Locating a target ionisation energy among films with (001) faces that contain oxygen

Among 14 films with (001) faces that contain oxygen, the search is for one with an ionisation energy of 5.28 eV within 0.10 eV, using PBEsol calculations in GPAW, one candidate at a time. Each candidate's mean nearest-neighbour distance, known from earlier calculations, appears in the following table.

```
candidate      crystal structure                    film  mean nearest-neighbour distance (Å)
KBrO4(001)                I4_1/a                   6.5 Å                                1.843
HfTiO4(001)                 P2_1                  15.2 Å                                1.942
TiWO4(001)                P2_1/c                   4.9 Å                                1.869
GeSnO4(001)                    –   8 Å, O at the surface                                1.886
MgO(001)               rock salt                   6.3 Å                                2.099
NbInO4(001)                 P2/c                  10.3 Å                                1.924
Ta2ZnO6(001)                  C2                  11.7 Å                                1.867
Al2SiO5(001)                Cmcm                   9.1 Å                                1.735
SnO2(001)                   Pa-3                   7.7 Å                                2.014
AlNO4(001)                  P2_1                   7.9 Å                                1.392
HfTiTeO3(001)                  –  7 Å, Te at the surface                                2.079
HfO2(001)                      –  8 Å, Hf at the surface                                1.999
HfGeO4(001)                 P2/c                   4.9 Å                                1.908
MgTa2O6(001)            P4_2/mnm                   9.2 Å                                1.888
```

For films with (001) faces that contain oxygen, earlier results point to a link: a larger mean nearest-neighbour distance usually comes with a lower ionisation energy. The search uses this as a guide. Starting with NbInO4(001), the calculation gives 6.78 eV. The value lies above the target, so the search turns to a larger mean nearest-neighbour distance and takes MgO(001), at 2.099 Å. This gives 5.28 eV. With this result, the crystal sought has been found.